Finding a crystal with a specified band gap among crystals with the half-Heusler structure that contain platinum

A band gap of 0.91 eV, with a tolerance of 0.02 eV, is to be found among 8 crystals with the half-Heusler structure that contain platinum. Each candidate is calculated separately with LDA in Elk 10.4.9. Structural relaxation was done separately with r2SCAN, and the relaxed structures were used as input. Values of mean atomic mass are known in advance for all candidates and are shown below.

```
candidate,mean atomic mass (u)
TiPtSi,90.3
TaAlPt,134.3
TaGaPt,148.6
TiPtSn,120.6
TaInPt,163.6
NbGaPt,119.2
TaTlPt,193.5
NbInPt,134.3
```

Earlier results for crystals with the half-Heusler structure that contain platinum indicate that those with a higher mean atomic mass mostly have a larger band gap, and the choice was guided by this.

The search begins with TaTlPt. Its band gap comes out as 0.99 eV. Too high a value is obtained, so the search moves to a lower mean atomic mass. TaInPt, at 163.6 u, gives 0.94 eV. From a straight line through the two most recent results, a mean atomic mass of about 145.7 u is expected to meet the target. TaGaPt, with 148.6 u, is nearest among those left and yields 0.92 eV. This is therefore the crystal that was being looked for, with the target of 0.91 eV met within tolerance.